# Picking from films that contain indium by ionisation energy

Goal: which of 13 films that contain indium has an ionisation energy of 5.570 eV, within 0.040 eV? Ionisation energy calculated one candidate at a time, with WC in GPAW 26.7.0. Relaxation was done separately, with PBE. Each candidate already has a calculated band gap. The values are below.

| candidate | crystal structure | film | band gap (eV) |
|---|---|---|---|
| GaInBiAs(11-20) | R3m | 8.9 Å | 0.49 |
| AlGaInP3(11-20) | P3m1 | 6.0 Å | 0.62 |
| InSb(110) | zinc blende | 14.1 Å | 0.38 |
| InAs(110) | zinc blende | 4.4 Å | 1.53 |
| Al2InSb2As(11-20) | P3m1 | 8.7 Å | 0.86 |
| In2AsP(11-20) | P3m1 | 8.6 Å | 1.24 |
| Ga3InAs4(010) | Cm | 10.4 Å | 0.91 |
| In2PN(11-20) | P3m1 | 3.9 Å | 1.67 |
| Ga3In2P5(100) | Imm2 | 4.0 Å | 1.89 |
| In2CS(11-20) | R3m | 11.5 Å | 0.29 |
| AlInBiSb(11-20) | R3m | 9.2 Å | 0.63 |
| InTe(100) | I4/mcm | 12.9 Å | 0.32 |
| GaInAsN(11-20) | R3m | 7.6 Å | 0.51 |

For films that contain indium, a larger band gap mostly goes with a higher ionisation energy. That is from earlier results. We use it to pick the next candidate.

Started with Ga3InAs4(010). Got 5.064 eV. This is below the target, so a crystal with a larger band gap is next: In2PN(11-20), with 1.67 eV. It gives 5.284 eV. Under target, so larger band gap next. Candidate Ga3In2P5(100), band gap 1.89 eV. Result: 5.543 eV. This is the one. We stop here.